Candidates are taken from 9 crystals that contain beryllium and calculated one by one with MACE at the MACE-MPA-0 level, until one has a longitudinal speed of sound within 0.10 km/s of 7.29 km/s. Mean atomic mass of the candidates, known in advance:

| candidate | structure | mean atomic mass (u) |
|---|---|---|
| MgBe3O4 | Pm | 14.4 |
| MgBe2As2 | P-3m1 | 38.4 |
| BeHgS2 | R3m | 68.4 |
| BeGeAsP | R3m | 46.9 |
| CrBe2Co | Heusler | 32.2 |
| BeCdPb2As4 | I-42m | 104.4 |
| Zn2BeHgS4 | P3m1 | 58.6 |
| BeSeO4 | I-4 | 25.3 |
| TaBe2SbAs4 | Pmm2 | 77.6 |

In earlier results for crystals that contain beryllium, mean atomic mass and longitudinal speed of sound mostly move in opposite directions: a higher mean atomic mass means a lower longitudinal speed of sound. This informs which candidate is tried.

Candidate 1: BeGeAsP, result 5.79 km/s. Below target. A candidate with a lower mean atomic mass is taken: CrBe2Co, mean atomic mass = 32.2 u, giving 7.23 km/s. This crystal fits the search, which ends after two runs.